Search among crystals with the fluorite structure by mean nearest-neighbour distance

Calculations with PBEsol in VASP are made, candidate by candidate, to find which of 11 crystals with the fluorite structure reaches a mean nearest-neighbour distance of 2.08 Å within 0.03 Å. Known values of mean atomic mass for all candidates are given in the following table.

```
candidate	mean atomic mass (u)
TiAl2	33.9
ZrBr2	83.7
LuH2	59.0
AuGe2	114.1
TiBr2	69.2
RhO2	45.0
EuF2	63.3
SbO2	51.3
SrF2	41.9
HfBr2	112.8
CrH2	18.0
```

Among crystals with the fluorite structure, a higher mean atomic mass has mostly gone with a larger mean nearest-neighbour distance in earlier results. The choice of candidate is guided by this. The search starts with CrH2, which gives 1.75 Å. With the result too low, RhO2 is calculated next, as its mean atomic mass of 45.0 u is higher. The value obtained is 2.10 Å. The crystal sought is thereby found, and no further candidates are examined.